The question is which of 11 point defects in crystals that contain tungsten has a change in volume per atom of 3.1 %, within 0.2 %. I calculate the change in volume per atom with PBE+D3(BJ) in GPAW, one candidate at a time. From earlier calculations, the candidates have the following values of distance to the site's neighbours.

| candidate | crystal structure | defect | mean distance to neighbours (Å) |
|---|---|---|---|
| WMoTe2S2 | P3m1 | 25% Sb | 2.82 |
| W2TeS3 | P3m1 | Br-doped, cell of 24 atoms | 2.65 |
| W3MoS8 | Pmm2 | Sb-doped, cell of 24 atoms | 2.77 |
| NbWSe2S2 | P-6m2 | 25% N | 2.04 |
| VWSe4 | P-6m2 | Nb-doped, cell of 24 atoms | 2.57 |
| NbW2MoSe8 | Pmm2 | S-doped, cell of 24 atoms | 2.42 |
| NbWS4 | P-3m1 | 25% In | 2.58 |
| NbWTeS3 | P3m1 | Se-doped, cell of 24 atoms | 2.57 |
| WMoTe2Se2 | P-6m2 | P-doped, cell of 24 atoms | 2.43 |
| WMoTeS3 | P3m1 | 16.7% Cl | 2.58 |
| NbW2MoS8 | P-6m2 | As-doped, cell of 36 atoms | 2.55 |

For point defects in crystals that contain tungsten, earlier results show the distance to the site's neighbours and the change in volume per atom mostly rising together. I use this to pick the next candidate. WMoTeS3 with 16.7% Cl goes first, at 0.9 %. The value is too low. Next is Sb-doped W3MoS8, with a larger distance to the site's neighbours of 2.77 Å, and it gives 2.4 %. The result falls short, so a crystal with a larger distance to the site's neighbours comes next. For WMoTe2S2 with 25% Sb (2.82 Å) I get 3.2 %. This lies within the tolerance, so the search ends with this crystal after three runs.